# Searching crystals of space group P-4m2 for a target longitudinal speed of sound

The question is which of 9 crystals of space group P-4m2 has a longitudinal speed of sound of 3.850 km/s. A tolerance of 0.100 km/s is allowed. Each candidate is calculated one at a time with PBEsol in VASP.

The table gives the mean nearest-neighbour distance for each candidate. These values come from earlier calculations.

```
candidate    mean nearest-neighbour distance (Å)
ZnBeTe2                                   2.4962
Zn2SeO                                    2.1336
ZnBeSe2                                   2.2952
Al3CuP2S2                                 2.3127
In3AuSb2Te2                               2.7748
ZnBeS2                                    2.1703
Sc2AlInN4                                 2.0388
YScPt2Sb2                                 2.7671
Li2MgZnAs2                                2.5965
```

Earlier results for crystals of space group P-4m2 show a pattern. Those with a larger mean nearest-neighbour distance mostly have a lower longitudinal speed of sound. This guides the choice.

The first calculation is for Sc2AlInN4. It yields 7.018 km/s.

Too high. The next candidate needs a larger mean nearest-neighbour distance. We take YScPt2Sb2, at 2.7671 Å. The result is 4.474 km/s.

The value is too high. We choose In3AuSb2Te2, whose mean nearest-neighbour distance is larger, at 2.7748 Å. It returns 3.279 km/s.

Conclusion: the search finds no crystal. The target is 3.850 km/s. By the results and the search rule, this requires a mean nearest-neighbour distance between 2.7671 Å and 2.7748 Å. No untried candidate has a mean nearest-neighbour distance in that range. In3AuSb2Te2 came closest, with 3.279 km/s.